Which of 11 crystals that contain nitrogen has a maximum zone-centre phonon frequency without LO shift of 420.5 cm⁻¹, within 20.0 cm⁻¹, is settled here by calculating the candidates one after another with optB88-vdW in CP2K 2026.2.

Values of the mean nearest-neighbour distance, known from earlier calculations, are collected below for all candidates.

| candidate | mean nearest-neighbour distance (Å) |
|---|---|
| AlN (rock salt) | 2.0318 |
| TaN (NiAs type) | 2.2346 |
| MoN (WC type) | 2.1969 |
| ScInN2 (P3m1) | 2.1260 |
| B2PN (Cmm2) | 1.5642 |
| NbMoN2 (P-6m2) | 2.2136 |
| YN (rock salt) | 2.4522 |
| TiN (rock salt) | 2.1254 |
| GeSnN2 (R-3m) | 2.3435 |
| SrSiN2 (P4/nmm) | 1.9952 |
| NbN (rock salt) | 2.2221 |

Within crystals that contain nitrogen, earlier results show that the maximum zone-centre phonon frequency without LO shift is mostly lower where the mean nearest-neighbour distance is larger. This tendency guides the selection. The first candidate is SrSiN2, with a maximum zone-centre phonon frequency without LO shift of 903.5 cm⁻¹. The result is too high, so the next candidate should have a larger mean nearest-neighbour distance: GeSnN2, at 2.3435 Å, which gives 423.1 cm⁻¹. Since the result is close enough to the target of 420.5 cm⁻¹, this is the crystal sought, found after two runs.